Dependence of the density of ZnS (wurtzite) on biaxial strain in the (0001) plane

For ZnS (wurtzite), the biaxial strain in the (0001) plane is sought at which the density comes to 4.246 g/cm³, with a tolerance of 0.010 g/cm³. The runs are PET-MAD-S 1.6 calculations performed in UPET. The set of settings at which runs are possible is limited to -2, -1, 0, +1 and +2 %.

A first calculation at 0 % gives 4.126 g/cm³. The current value is too low. It is known that stretching a crystal usually lowers its density. The search therefore moves to -2 %, which yields 4.242 g/cm³. The result is within the tolerance, so the search is complete after two runs.